Among 10 crystals that contain antimony, one was sought whose density came to 8.67 g/cm³, to within 0.20 g/cm³. The candidates were calculated one by one with PET-OMat-S, using UPET.

The values of the mean atomic mass, known in advance for each candidate, are collected below.

```
candidate     structure  mean atomic mass (u)
Al2Ga3Sb3As2         Cm                    78
Al5InSb6           C222                    82
Bi3Sb                Cm                   187
Ca2SbBr           P-6m2                    70
Al6GaSb7          I-4m2                    77
Ru2Sb2TeS          P2_1                   101
Cs2LiSbBr6         Amm2                    87
Ba4Pd8Sb4PN3       I4mm                    98
GdScSb4            Amm2                   115
In4AuSb5             Cm                   127
```

For crystals that contain antimony, earlier work had found that the density tended to be higher when the mean atomic mass was higher. This served as a guide in choosing candidates.

1. A first calculation, for Ru2Sb2TeS, gave a density of 8.07 g/cm³.
2. Since the result was too low, the search moved to GdScSb4, a crystal with a higher mean atomic mass of 115 u. Its value was 7.27 g/cm³.
3. For GdScSb4, the value moved away from the target rather than toward it. This showed that the mean atomic mass did not decide everything, and the search was continued. Since the result was too low, the search moved to In4AuSb5, a crystal with a higher mean atomic mass of 127 u. Its value was 5.98 g/cm³.
4. Against expectation, the result for In4AuSb5 lay further from the target, showing that the mean atomic mass was not all that counted. Further candidates followed. As the value was below the target, Bi3Sb was calculated next, having a higher mean atomic mass, 187 u. It gave 8.73 g/cm³.

This crystal was therefore the one sought, and the search ended after four runs.